Which pressure gives BN (wurtzite) a lattice parameter c of 4.191 Å, within 0.002 Å, is the question here, and calculations with GFN1-xTB in tblite 0.8.0 settle it. Runs are available at 0, 2.5, 5, 7.5 and 10 GPa and at no other settings.

The search starts at 0 GPa, where the result is 4.208 Å. The search now has a value that is too high. Because pressure usually shortens the lattice parameters, it turns to 5 GPa, and this run produces 4.191 Å. With this result inside the tolerance, the search concludes.